Finding the biaxial strain in the (001) plane that gives Ta2O5 (C2/c) the wanted band gap

Goal: the biaxial strain in the (001) plane that brings the band gap of Ta2O5 (C2/c) to 4.583 eV, within 0.005 eV. Each run is a calculation with HSE06 in VASP. For reference, the settings that can be run are 0, +0.5, +1 and +1.5 %. Values in between cannot be computed directly.

The first run, at 0 %, gives 4.659 eV. The starting point was the extreme setting, and the value it produced was too high. Because no setting lies further out, the remaining candidates are all on one side. Running +0.5 % gives 4.622 eV.

Linearly, the last two runs point to about +1.03 %. The run at +1 %, as close as the settings allow, gives 4.585 eV. With 4.585 eV at +1 %, the target of 4.583 eV is met. The search used three runs.